The question for W (bcc) is at which pressure its volume per atom reaches 15.81 Å³, within 0.08 Å³. We answer it with PBE calculations in the unnamed plane-wave code. The choice is restricted to the settings we can actually run, which are -2, -1, 0, 3, 7, 15, 30, 75 and 100 GPa.

The first run, at 0 GPa, gives 16.14 Å³. So far the result is too high. We know that pressure lowers the volume per atom, so that points to 15 GPa as the next setting. It gives 15.43 Å³. The straight line through the two most recent runs hits the target around 7.0 GPa. At 7 GPa, the nearest available setting, we get 15.78 Å³. Close enough to the target of 15.81 Å³, so we are done after three runs.